This section determines, by PBEsol calculations in Quantum ESPRESSO, the biaxial strain in the (001) plane that brings the mean nearest-neighbour distance of LiI (rock salt) to 2.86 Å within 0.01 Å. Runs can be performed at -3, -2, -1 and 0 %, and at no other setting.

A first calculation at -1 % returns 2.92 Å.

Present result: too high. Relevant relation: stretching a crystal usually moves its atoms apart. Next setting: -2 %. Result at -2 %: 2.89 Å.

The linear estimate based on the last two runs is -3.0 %. At -3 %, the nearest setting available, the result is 2.86 Å.

The result lies within the tolerance, so the search ends here.

A complete record of the runs, in the order carried out, is given below.

```
strain (%)  mean nearest-neighbour distance (Å)
-1                                         2.92
-2                                         2.89
-3                                         2.86
```